## Looking through crystals of space group P3m1 for the right density

We have 13 crystals of space group P3m1 and want one whose density is 8.87 g/cm³, give or take 0.20 g/cm³. The density is calculated with VASP 6.6.1 at the PBE+D3(BJ) level, one crystal at a time.

The table below lists the mean atomic mass of each candidate, which is already known.

\begin{tabular}{lr}
\hline
candidate & mean atomic mass (u) \\
\hline
AlBP2 & 24.9 \\
NbBiBr & 127.3 \\
NbTeS & 84.2 \\
Ga3InTe4 & 104.3 \\
Ta2Te2SeS & 121.4 \\
Ge3Se4S2 & 66.4 \\
ZrHf3Se5S3 & 93.1 \\
K2Ga2SeS3 & 49.1 \\
TiReSe3S & 83.8 \\
Nb2TeSe2S & 83.9 \\
Ga4SeS3 & 56.8 \\
TiWTeSe3 & 99.4 \\
V2TeSe2S & 69.9 \\
\hline
\end{tabular}

Among crystals of space group P3m1, a higher mean atomic mass has mostly gone with a higher density in earlier results, and this helps us decide what to try next. We start with Ge3Se4S2, whose density comes out as 5.18 g/cm³. That falls short of the target, so we choose a candidate with a higher mean atomic mass, namely Ta2Te2SeS at 121.4 u. The calculation gives 8.96 g/cm³. This lies within the tolerance, so we have found our crystal after two runs.